Among 9 crystals that contain titanium, one with a transverse speed of sound of 2.6 km/s is sought. The tolerance is 0.1 km/s. Calculations use PET-OMat-S in UPET and cover one candidate per run.

The following table gives the volume per atom of the candidates. These values come from earlier calculations.

\begin{tabular}{lr}
\hline
candidate & volume per atom (Å³) \\
\hline
Ti2Al5Ag (P2) & 16.56 \\
HfTiW2Si4 (Pm) & 15.14 \\
TiAlInP3 (P3m1) & 22.96 \\
Ti2Ni2SiGe (P2\_1/m) & 13.58 \\
TiTaCN (Pmm2) & 10.80 \\
MgTiPt2 (P4/mmm) & 15.85 \\
TiMn2Co4Sb (P4/mmm) & 13.01 \\
TiCo4Mo (Pmma) & 12.10 \\
Ti3Ni4Si (Pm) & 12.98 \\
\hline
\end{tabular}

Guide for the search: earlier results for crystals that contain titanium. In these, the transverse speed of sound is mostly lower where the volume per atom is larger. TiCo4Mo is calculated first. It gives 3.5 km/s. Since the value is too high, Ti2Al5Ag follows. Its volume per atom of 16.56 Å³ is larger. The calculation gives 2.6 km/s. This is the crystal looked for. The search concludes.